# Matching a target band gap among crystals that contain gallium

Which of 9 crystals that contain gallium has a band gap of 1.406 eV, within 0.050 eV? The band gap is calculated for one candidate at a time, with r2SCAN+D3(BJ) in GPAW. All geometries had been relaxed with PBE+D3(BJ) prior to the calculations reported here.

The candidates and their known values of the mean atomic mass are given below.

| candidate | mean atomic mass (u) |
|---|---|
| AlGa4In3Te8 (P3m1) | 104.45 |
| GaInSeS (P-6m2) | 73.89 |
| Ga3InSe3S (P3m1) | 74.12 |
| AlGa4In3Se8 (P3m1) | 80.13 |
| GaInTeSe (P-6m2) | 97.78 |
| GaS (P6_3mc) | 50.89 |
| GaInSe2 (Pm) | 85.62 |
| Al2GaB3N6 (Cm) | 20.01 |
| GaIn2Se2S (Cm) | 81.56 |

Among crystals that contain gallium, a higher mean atomic mass mostly goes with a smaller band gap, according to earlier results. The search uses this to choose the next candidate. First in line is Al2GaB3N6, with a calculated value of 2.019 eV. To bring the value down, the search moves to a higher mean atomic mass. With 50.89 u, GaS is chosen, and it gives 1.834 eV. The result lies above the target. The next candidate therefore has a higher mean atomic mass: GaInSeS, at 73.89 u, which gives 1.054 eV. The search ends here without a match. From the results so far and the rule that guided the search, the wanted crystal should have a mean atomic mass between 50.89 u and 73.89 u, but none of the untried candidates falls in that range. The closest result came from GaInSeS, at 1.054 eV.